Among 9 crystals that contain barium, we search for one with a volume per atom of 15.168 Å³, within 0.200 Å³. Candidates are calculated one at a time with PBEsol in ABINIT.

The table lists the known mean atomic mass of every candidate.

| candidate | structure | mean atomic mass (u) |
|---|---|---|
| BaSrHfPbO6 | Pmmm | 70.7 |
| Ba2LaTaO6 | Fm-3m | 69.1 |
| BaSrZr2O6 | Fm-3m | 50.3 |
| Ba2ZrPbO6 | P4/mmm | 66.9 |
| BaMoO4 | I4_1/a | 49.5 |
| BaLiF3 | cubic perovskite | 40.3 |
| Ba2HfPbO6 | P4/mmm | 75.6 |
| BaHfAl2O6 | P4/mmm | 46.6 |
| BaTi2SnO6 | Fm-3m | 44.8 |

For crystals that contain barium, earlier results show mean atomic masses and volumes per atom rising together in most cases, and the choice of candidates follows this.

The volume per atom of BaSrZr2O6, the first candidate, comes out as 14.361 Å³. The result is too low. Next is Ba2ZrPbO6, whose mean atomic mass is higher (66.9 u), giving 15.150 Å³. This lies within tolerance, so this crystal is the one sought.